To find which of 9 arsenic-doped crystals that contain tin has a change in volume per atom of 0.5 % within 0.1 %, I calculated the change in volume per atom for one candidate at a time with PBE in CP2K 2026.2. For each candidate, the distance to the site's neighbours is known from earlier work. The table lists them.

\begin{tabular}{lrrr}
\hline
candidate & crystal structure & defect & mean distance to neighbours (Å) \\
\hline
Si3Ge4Sn & Amm2 & As-doped, cell of 32 atoms & 2.5564 \\
Sn3Te2Se & P-3m1 & As-doped, −0.75\% biaxial strain in the (0001) plane, cell of 24 atoms & 2.9692 \\
SiSn & P3m1 & As-doped, cell of 24 atoms & 2.5974 \\
SiGeSn2 & P-4m2 & As-doped, cell of 32 atoms & 2.7579 \\
GeSn & wurtzite & As-doped, cell of 48 atoms & 2.7602 \\
Si4Ge7Sn & P3m1 & As-doped, cell of 36 atoms & 2.5645 \\
SiGe6Sn5 & P31m & As-doped, cell of 36 atoms & 2.7156 \\
Si4SnC5 & R3m & As-doped, cell of 40 atoms & 2.2869 \\
Si4Ge5Sn & Cm & As-doped, cell of 30 atoms & 2.5423 \\
\hline
\end{tabular}

What helps in picking candidates is that, for arsenic-doped crystals that contain tin, earlier results mostly pair a larger distance to the site's neighbours with a smaller change in volume per atom.

For As-doped Si4SnC5, the first one tried, the change in volume per atom is 3.7 %. To bring the value down, the next candidate needs a larger distance to the site's neighbours. That is As-doped SiGeSn2, with 2.7579 Å, which gives 1.3 %. A linear estimate from the last two results suggests a distance to the site's neighbours of about 2.9149 Å. Among those left, As-doped Sn3Te2Se is closest with 2.9692 Å. Its result is -0.2 %. That is too low, so the next candidate should have a smaller distance to the site's neighbours: As-doped GeSn, with 2.7602 Å. It gives 0.5 %. So this crystal is the one, found after four runs.